Let's find the thickness of a film with (101) faces at which the electron affinity of TiO2 (I4_1/amd) hits 5.08 eV, within 0.02 eV. We use GPAW with PBEsol for each run. The crystal structures were relaxed beforehand with HSE06, and these calculations start from those structures. Keep in mind that runs are possible only at 3.5, 7, 10.5 and 14 Å, and at no other setting.

We begin at 7 Å, which gives 4.92 eV. That falls short of the target. Since one run can't show the direction, we also try 10.5 Å, which gives 5.07 eV. That is within the tolerance, and the search stops after two runs.